Calculations with PET-OMAD-S in UPET 0.3.1 were run for Al10Co2Cu2Ir (P4mm) to find the biaxial strain in the (001) plane giving a mean nearest-neighbour distance of 2.4837 Å, within 0.0020 Å. The available settings were 0, +1, +2 and +3 %, and no runs were made at other values.

A first run was made at +3 %. It gave 2.4988 Å.

The result was too high, and it is known that stretching a crystal usually moves its atoms apart. The search therefore moved to +2 %, which gave 2.4845 Å.

This was close enough to the target, and we stopped the search at that point.